# Which of the crystals that contain manganese has the required maximum atomic spin moment?

Which of 13 crystals that contain manganese has a maximum atomic spin moment of 0.98 μB, to within 0.10 μB? The maximum atomic spin moment is calculated with optB86b-vdW in VASP 6.6.1, one candidate at a time. For each candidate the mean nearest-neighbour distance has been calculated before, and the values are listed in the table.

```
candidate              mean nearest-neighbour distance (Å)
MnFePd6 (P4/mmm)                                     2.720
MgMnBi (half-Heusler)                                2.827
MnCuSb (half-Heusler)                                2.612
Mn3GaCo3Pb (P4mm)                                    2.512
MnNi4Ge3 (Im-3m)                                     2.519
MnFeNi6 (P4/mmm)                                     2.478
Mn3CdTe4 (P-3m1)                                     2.877
Mn3SnC (Pm-3m)                                       2.096
MnPtSb (half-Heusler)                                2.680
MnNiGe (P6_3/mmc)                                    2.432
MnPd (P4/mmm)                                        2.687
Mn2Ni (P4/nmm)                                       2.440
MnCo5Pt2 (I4/mmm)                                    2.572
```

In earlier results for crystals that contain manganese, those with a larger mean nearest-neighbour distance have mostly had a larger maximum atomic spin moment, so we choose candidates with this in mind. We begin with MgMnBi, and its maximum atomic spin moment is found to be 3.46 μB. Too high, so a smaller mean nearest-neighbour distance is wanted. We take MnNiGe (2.432 Å), which yields 2.69 μB. That is too high, so we turn to a crystal with a smaller mean nearest-neighbour distance: Mn3SnC, whose mean nearest-neighbour distance is 2.096 Å. It gives 1.06 μB. This is the crystal that meets the target of 0.98 μB, and we stop after three runs.